Looking for the biaxial strain in the (0001) plane that gives MgGeN2 (R-3m) the wanted elastic constant C44

This search looks for the biaxial strain in the (0001) plane that brings the elastic constant C44 of MgGeN2 (R-3m) to 133.9 GPa (tolerance 1.0 GPa). Calculations use PBEsol in Quantum ESPRESSO. The available settings are limited to -1.5, 0, +1.5 and +3 %, and the answer must be sought among these.

First run at 0 %: 130.7 GPa. Too low so far. To see which direction helps, a second run at +1.5 %: 124.9 GPa. A straight line through the last two runs hits the target at about -0.8 %. The nearest available setting is -1.5 %, which gives 136.8 GPa. No setting hits the target. -1.5 % and 0 % are neighbours and their results bracket 133.9 GPa, yet both miss the tolerance. Best of the two is -1.5 % with 136.8 GPa. Interpolating linearly, the target would be reached at about -0.8 %.